For 14 crystals that contain lithium, the band gap is calculated with PBEsol in FLEUR, candidate by candidate, until one reaches 3.0 eV within 0.3 eV. Before these calculations, all structures had been relaxed with LDA.

The table below gives the known mean atomic mass for every candidate.

| candidate | mean atomic mass (u) |
|---|---|
| Li2Zn2AsP (P-4m2) | 42 |
| Cs2LiYF6 (Fm-3m) | 48 |
| LiSi2N3 (Cmc2_1) | 18 |
| LiIn2AgPt4 (P4/mmm) | 141 |
| LiAgS (Cmcm) | 49 |
| LiF (rock salt) | 13 |
| Li2O (Pn-3m) | 10 |
| LiInO (P4/mmm) | 46 |
| LiAg7 (Fm-3m) | 95 |
| LiZnP (half-Heusler) | 34 |
| LiBeAs (P4/nmm) | 30 |
| Li2AgSn (Heusler) | 60 |
| LiZnAs (half-Heusler) | 49 |
| Li2Bi2Se3S (Imm2) | 88 |

Among crystals that contain lithium, a higher mean atomic mass mostly goes with a smaller band gap, according to earlier results. This guides the choice of candidates. First calculated is LiZnAs. Its band gap comes out as 0.9 eV. To raise the result, the search moves to a lower mean atomic mass, choosing LiBeAs (30 u). Its result is 0.9 eV. The result lies below the target. Next is Li2O, whose mean atomic mass of 10 u is lower, and the calculation gives 2.8 eV. The result is close enough to the target, and the search stops at this crystal.